**Matching a chosen longitudinal speed of sound within crystals that contain selenium**

We are looking for a crystal with a longitudinal speed of sound of 2.733 km/s, give or take 0.050 km/s, among 13 crystals that contain selenium. Each candidate is calculated in turn with PET-MAD-S 1.6, using UPET.

Each candidate's mean atomic mass is already on hand and is given in the table below.

| candidate | mean atomic mass (u) |
|---|---|
| Pb2SeS (Imma) | 131.4 |
| Mg5TeSe2S2 (I4mm) | 47.1 |
| HgSe (zinc blende) | 139.8 |
| Hg4Te2SeS (P3m1) | 146.1 |
| Zn2Hg2SeS3 (P3m1) | 88.4 |
| Cu2HgSiSe4 (I-42m) | 84.0 |
| TlCuSeS (P-4) | 94.7 |
| CaAlGaSe4 (I-4) | 64.7 |
| Mg2Hg2TeSe3 (P3m1) | 101.8 |
| Sn2SeS (R-3m) | 87.1 |
| Hg2SeS (P6_3mc) | 128.1 |
| Mg2Cd2Te3Se (R3m) | 91.9 |
| ZnCdSe2 (P-4m2) | 83.9 |

Previous results suggest that, for crystals that contain selenium, the longitudinal speed of sound is mostly lower where the mean atomic mass is higher. Candidates are picked with this in mind.

1. First up is Mg2Hg2TeSe3, which gives 3.300 km/s.
2. Since that is too high, Hg2SeS is run next for its higher mean atomic mass (128.1 u). It gives 2.982 km/s.
3. Too high. Moving to a higher mean atomic mass, we try HgSe (139.8 u), which gives 2.840 km/s.
4. As the result is above the target, the next candidate should have a higher mean atomic mass. Hg4Te2SeS, at 146.1 u, comes out at 2.742 km/s.

That matches the target of 2.733 km/s. Search closed after four runs.